**Finding the pressure that gives Li2O (antifluorite) a chosen elastic constant C12**

Target: an elastic constant C12 of 28.4 GPa ± 2.0 GPa for Li2O (antifluorite). Setting varied: pressure. Method: PBEsol, run in Quantum ESPRESSO 7.5. The accessible settings are limited to 0, 2.5, 5 and 10 GPa.

A first run at 0 GPa yields 20.4 GPa. With the first run at the edge of the range already too low, the remaining candidates all lie on one side. The next is 5 GPa, with 36.2 GPa. A straight line through the last two runs reaches the target at about 2.5 GPa. The nearest available setting is 2.5 GPa, which gives 28.4 GPa. This matches the target of 28.4 GPa within the tolerance, so the search ends after three runs.